The aim is a minimum direct gap of 0.79 eV, within 0.08 eV, among 13 sheets that contain tin. Each candidate gets its own r2SCAN+rVV10 calculation in the unnamed code.

Mean nearest-neighbour distances for each candidate, from earlier calculations:

| candidate | form | mean nearest-neighbour distance (Å) |
|---|---|---|
| GeSnO2 | single layer | 2.0318 |
| GeSnI2Br2 | single layer | 2.9273 |
| SnTe | 3 layers | 2.9209 |
| HfSn3S8 | 3 layers | 2.5634 |
| SnPbO2 | single layer | 2.2048 |
| SnBiSbTe4 | single layer | 3.0712 |
| ZnSn2O3 | single layer | 2.0993 |
| TiSnS4 | single layer | 2.4717 |
| SrSnO2 | single layer | 2.1843 |
| SnSb2Te2Se2 | single layer | 2.8965 |
| GeSnBi4Te8 | single layer | 3.0393 |
| MgGeSn2O4 | single layer | 2.0134 |
| Sn3Se3S | single layer | 2.6423 |

Guiding the choice: in earlier results for sheets that contain tin, those with a larger mean nearest-neighbour distance mostly had a smaller minimum direct gap.

First candidate: SrSnO2, with a minimum direct gap of 1.40 eV.

Above target, so the next pick is TiSnS4, whose mean nearest-neighbour distance, 2.4717 Å, is larger. Result: 1.00 eV.

The linear estimate from the last two results is a mean nearest-neighbour distance of about 2.6226 Å. Of the crystals left, Sn3Se3S, at 2.6423 Å, is nearest, and it gives 0.86 eV.

This is the crystal we were looking for, so the search stops here.